Target: a strain normal to the plane of 1.9 % for Ga2InAs3 (I-4m2), within 0.2 %. The biaxial strain in the (001) plane is varied, and each run is calculated with GFN1-xTB in tblite. The available settings are limited to -1.6, -0.8, +0.8 and +1.6 %.

A first run at +0.8 % gives -1.0 %.

The value so far is too low. Since a crystal that is stretched in a plane usually gets thinner across it, the next setting is -0.8 %, which gives 0.9 %.

A linear estimate from the last two runs gives about -1.64 %. The closest setting available is -1.6 %, which yields 1.9 %.

The result meets the target of 1.9 % within tolerance, so the search stops here, after three runs.